# Search for the pressure that gives NbO (Pm-3m) the wanted density

Using UPET with PET-OMAD-S, a series of runs for NbO (Pm-3m) was made to locate the pressure that gives a density of 7.536 g/cm³ to within 0.009 g/cm³. Runs are restricted to 0, 1.5, 3 and 6 GPa.

The search begins at 0 GPa, where the result is 7.358 g/cm³. Because pressure raises the density, a result that is too low points to 1.5 GPa as the next setting. That run gives 7.405 g/cm³.

From a straight line through the two most recent results, the target should be met at roughly 5.7 GPa. At 6 GPa, the nearest available setting, the result is 7.539 g/cm³. With this value inside the tolerance, the search is complete.

For reference, the runs discussed above are summarized below in chronological order.

| pressure (GPa) | density (g/cm³) |
|---|---|
| 0 | 7.358 |
| 1.5 | 7.405 |
| 6 | 7.539 |